I look among 8 crystals that contain tungsten for one with a density of states near the Fermi level of 0.485 states/eV per atom within 0.020 states/eV per atom, calculating each candidate in turn with PW91 in SIESTA 5.4.2. Earlier calculations provide the mean nearest-neighbour distance for each candidate, as follows.

| candidate | structure | mean nearest-neighbour distance (Å) |
|---|---|---|
| TiAlW | Fmm2 | 2.705 |
| ZrWN2 | R-3m | 2.223 |
| WSi | CsCl type | 2.655 |
| WN | NiAs type | 2.199 |
| RuWO4 | Cmmm | 1.975 |
| Ta2PtW | P4/mmm | 2.809 |
| ReW | CsCl type | 2.731 |
| HfWMo2N2 | P4mm | 2.188 |

I chose candidates with this in mind: among crystals that contain tungsten, earlier results show that the density of states near the Fermi level is mostly higher where the mean nearest-neighbour distance is larger.

Ta2PtW comes first, and its density of states near the Fermi level is 0.791 states/eV per atom. The result is too high. I move to a smaller mean nearest-neighbour distance and try ZrWN2 (2.223 Å), which gives 0.478 states/eV per atom. With this result, the search is complete. This is the crystal I was after.